### LiSbTe2 (R-3m): the biaxial strain in the (0001) plane that gives the wanted density

At which biaxial strain in the (0001) plane does the density of LiSbTe2 (R-3m) come to 5.749 g/cm³, within 0.010 g/cm³? This is determined with PBE in Quantum ESPRESSO 7.5. No settings other than -3, -2, -1 and 0 % were considered in the runs.

The first calculation, at 0 %, results in 5.541 g/cm³. The result is too low, and stretching a crystal usually lowers its density. The next setting is therefore -1 %, for which 5.609 g/cm³ is obtained. A straight line through the last two runs reaches the target at about -3.1 %. The nearest available setting, -3 %, gives 5.751 g/cm³. With this, the tolerance is satisfied. In total, three runs were made.